Target: an effective hole mass of 1.16 mₑ, within 0.07 mₑ, from a pool of 10 crystals that contain titanium. Each run covers one candidate, using PBEsol in the unnamed code.

For each candidate, the minimum direct gap from earlier calculations is as follows.

```
candidate       structure  minimum direct gap (eV)
HfTi2Pb3O9         P4/mmm                      1.6
MgHfTiO5             Amm2                      3.2
Ti2Pt2SiGe          P-4m2                      0.9
Zr2Hf2TiO10          R-3m                      2.1
TiSnO3             P2_1/m                      2.1
ZrHfTiGeO8            I-4                      3.5
TiNiSi       half-Heusler                      1.3
HfTi3O8              Immm                      2.2
La2TiPbO6             R-3                      2.1
SrTiGa2O6          P4/mmm                      0.8
```

Among crystals that contain titanium, a larger minimum direct gap has mostly gone with a larger effective hole mass in earlier results, and the search uses this as a guide.

First up is HfTi2Pb3O9: 0.42 mₑ. Below target, so we choose a larger minimum direct gap. HfTi3O8 (2.2 eV) gives 2.42 mₑ. The value lies above the target. Next is TiSnO3, whose minimum direct gap of 2.1 eV is smaller, and it gives 1.21 mₑ. That matches the target of 1.16 mₑ, and the search among crystals stops here.